Selecting crystals of space group I4/mmm by their basal-plane Drude plasma energy

The aim was to find which of 14 crystals of space group I4/mmm has a basal-plane Drude plasma energy of 5.6 eV, within 0.2 eV. Candidates were calculated one after another using r2SCAN in the unnamed code. The table below lists the volume per atom of each candidate, taken from earlier calculations.

```
candidate  volume per atom (Å³)
In                        26.25
Ti2Mo                     16.44
AgAu2                     17.60
Au2Pd                     16.76
HfNi2Si2                  13.34
NbNi2Si2                  12.76
TaNi2Si2                  12.65
Al4CuMo                   17.50
AlCuPd2                   13.57
Nb2Mo                     17.12
Hf2Mo                     19.80
V2Mo                      13.95
Al4CuW                    17.60
AlCuPt2                   13.76
```

The search is guided by a trend seen in earlier results for crystals of space group I4/mmm. In these, a larger volume per atom is mostly accompanied by a higher basal-plane Drude plasma energy.

TaNi2Si2 was calculated first and gave a basal-plane Drude plasma energy of 3.8 eV.

The value was too low. The next candidate, Au2Pd, has a larger volume per atom of 16.76 Å³, and it gave 6.3 eV.

The last two results define a straight line that reaches the target at a volume per atom of about 15.61 Å³. The nearest remaining candidate, Ti2Mo with 16.44 Å³, gave 5.5 eV.

The target was reached with Ti2Mo, at 5.5 eV.